We search among 12 crystals that contain silver for one whose Fermi velocity equals 4.750 ×10⁵ m/s to within 0.300 ×10⁵ m/s. Each candidate is calculated in turn, using PBE in VASP.

Each candidate's volume per atom is available from earlier calculations, and the table that follows sets these values side by side.

\begin{tabular}{lr}
\hline
candidate & volume per atom (Å³) \\
\hline
In2AgSn (P4/mmm) & 24.41 \\
MnCdNiAg (P4mm) & 16.05 \\
LaCuAg (P-6m2) & 23.23 \\
NiAgAsBr (R3m) & 20.26 \\
MnInNiAg (P4mm) & 16.19 \\
In3Ag (P-6m2) & 24.57 \\
AlAg (CsCl type) & 16.95 \\
AgTe (zinc blende) & 31.70 \\
Ag2RhRu (P4/mmm) & 15.94 \\
MgAg2Au (Heusler) & 17.96 \\
NiCu2Ag (P4mm) & 13.14 \\
Ag2BiSb (P-6m2) & 25.27 \\
\hline
\end{tabular}

Since earlier results for crystals that contain silver show that a larger volume per atom mostly goes with a higher Fermi velocity, the volume per atom of each candidate serves as a guide in choosing which one to try.

We start with Ag2BiSb, for which the calculation gives 7.926 ×10⁵ m/s. That result is too high, so a crystal with a smaller volume per atom comes next: NiAgAsBr, whose volume per atom is 20.26 Å³. It gives 3.257 ×10⁵ m/s. From the last two points, a straight line reaches the target at a volume per atom of about 21.86 Å³. We therefore calculate LaCuAg, whose volume per atom of 23.23 Å³ is closest, and obtain 4.786 ×10⁵ m/s. With that, the search is over, since this crystal matches the target within the tolerance after three runs.